Which of 11 films that contain gallium has an ionisation energy of 5.9 eV, to within 0.1 eV? To answer this, candidates are calculated one after another with HSE06@PBE, using GPAW. Structural relaxation had been carried out in advance with PBEsol, and the resulting geometries were used as given. Earlier calculations give the following values of the band gap for the candidates.

| candidate | crystal structure | film | band gap (eV) |
|---|---|---|---|
| Al2GaP2N(010) | – | 12 Å, N at the surface | 1.50 |
| AlGa2SbP2(11-20) | – | 8 Å, Sb at the surface | 1.47 |
| GaAlP2(110) | I-42d | 9.6 Å | 1.66 |
| NbGaO4(010) | Cmmm | 13.4 Å | 3.85 |
| AlGaInP3(11-20) | P3m1 | 5.9 Å | 1.20 |
| Ga2InN3(100) | Cmc2_1 | 9.9 Å | 2.32 |
| GaAs(110) | zinc blende | 16.1 Å | 1.48 |
| GaSb(10-10) | wurtzite | 7.5 Å | 1.06 |
| GaInN2(010) | Cm | 8.4 Å | 1.73 |
| GaInTe5(100) | I-4 | 7.9 Å | 1.88 |
| AlGa2As3(11-20) | – | 8 Å, As at the surface | 1.68 |

Within films that contain gallium, earlier results suggest that the ionisation energy is mostly higher where the band gap is larger. The candidates are chosen with this in mind.

The search started from Ga2InN3(100), for which the calculated ionisation energy is 6.8 eV. The last result is too high, so a crystal with a smaller band gap was taken next: GaAlP2(110), with a band gap of 1.66 eV. It gave 6.0 eV. The result matches the target of 5.9 eV, so this is the crystal that was looked for.